**Screening crystals that contain zinc for a target Young's modulus**

Target: a Young's modulus of 44 GPa, within 3 GPa, among 12 crystals that contain zinc. Each candidate is calculated with SevenNet-l3i5 in SevenNet 0.13.0, one after the other.

The following table lists the mean nearest-neighbour distance for each candidate, taken from earlier calculations.

```json
[
  {"candidate": "Zn5TeSe2S2 (Imm2)", "mean nearest-neighbour distance (Å)": 2.428},
  {"candidate": "Mg2ZnCd3O6 (P2/m)", "mean nearest-neighbour distance (Å)": 2.121},
  {"candidate": "Zn2CdSnO4 (C2/m)", "mean nearest-neighbour distance (Å)": 2.169},
  {"candidate": "Zn3Cd2Te3Se2 (Cm)", "mean nearest-neighbour distance (Å)": 2.598},
  {"candidate": "Zn3CdS2O2 (Amm2)", "mean nearest-neighbour distance (Å)": 2.116},
  {"candidate": "Ba3MgZn2B3O9F3 (R3)", "mean nearest-neighbour distance (Å)": 1.772},
  {"candidate": "MgZnTe2 (P3m1)", "mean nearest-neighbour distance (Å)": 2.734},
  {"candidate": "MgZn2Cd3O6 (Cm)", "mean nearest-neighbour distance (Å)": 2.072},
  {"candidate": "Zn5Te4S (R3m)", "mean nearest-neighbour distance (Å)": 2.580},
  {"candidate": "Zn2AlInO5 (P6_3/mmc)", "mean nearest-neighbour distance (Å)": 1.973},
  {"candidate": "MgZnCd2S4 (P3m1)", "mean nearest-neighbour distance (Å)": 2.456},
  {"candidate": "ZnCd4O5 (R-3m)", "mean nearest-neighbour distance (Å)": 2.334}
]
```

In crystals that contain zinc, the Young's modulus is mostly lower when the mean nearest-neighbour distance is larger, as earlier results show. The search uses this trend to pick candidates.

The first candidate is MgZn2Cd3O6, with a Young's modulus of 74 GPa.

To lower the result, the search moves to a larger mean nearest-neighbour distance, choosing ZnCd4O5 (2.334 Å). Its result is 103 GPa.

The rule of thumb fails for ZnCd4O5, whose result is further from the target. Other factors besides mean nearest-neighbour distance play a part, and the search continues. Since the value is above the target, a crystal with a larger mean nearest-neighbour distance is chosen next. This is MgZnTe2, at 2.734 Å, and it gives 39 GPa.

Linear estimate from the last two results: a mean nearest-neighbour distance of about 2.703 Å. Nearest candidate left: Zn3Cd2Te3Se2, with 2.598 Å, giving 45 GPa.

That is within the tolerance, which ends the search with this crystal.